The question addressed is which of 11 copper-doped crystals reaches a substitution energy of 11.325 eV, within 0.050 eV. The substitution energy is obtained candidate by candidate from PET-OMat-S calculations in UPET 0.3.1.

The distance to the site's neighbours of each candidate is known from earlier calculations and is listed below.

\begin{tabular}{lrrr}
\hline
candidate & crystal structure & defect & mean distance to neighbours (Å) \\
\hline
ZnCdHgS3 & P3m1 & Cu-doped, +2\% biaxial strain in the (0001) plane, cell of 24 atoms & 2.41 \\
Mg2ZnAg & Heusler & Cu-doped, cell of 32 atoms & 2.80 \\
NaZnSb & P4/nmm & Cu-doped, cell of 24 atoms & 2.76 \\
Ta3Au & Pm-3n & Cu-doped, cell of 32 atoms & 2.86 \\
NiS & rock salt & Cu-doped, cell of 28 atoms & 2.47 \\
ZrHfO4 & P2\_1 & Cu-doped, cell of 24 atoms & 2.17 \\
FeNiB & Amm2 & Cu-doped, cell of 24 atoms & 2.49 \\
SrZn2Sb2 & P-3m1 & Cu-doped, cell of 30 atoms & 2.72 \\
Mg4CdO5 & I4/m & Cu-doped, cell of 40 atoms & 2.20 \\
MnGaNi & P6\_3/mmc & Cu-doped, cell of 36 atoms & 2.69 \\
FeNi3 & Cu3Au type & Cu-doped, cell of 32 atoms & 2.51 \\
\hline
\end{tabular}

Among copper-doped crystals, a larger distance to the site's neighbours has in earlier results mostly gone with a lower substitution energy, and the selection is guided accordingly.

For Cu-doped Ta3Au, the first candidate, the substitution energy comes out as 0.620 eV.

This is too low, so a crystal with a smaller distance to the site's neighbours is taken next. The choice is Cu-doped ZrHfO4, with a distance to the site's neighbours of 2.17 Å, and it gives 11.305 eV.

Accordingly, this is the crystal sought, and the search is concluded.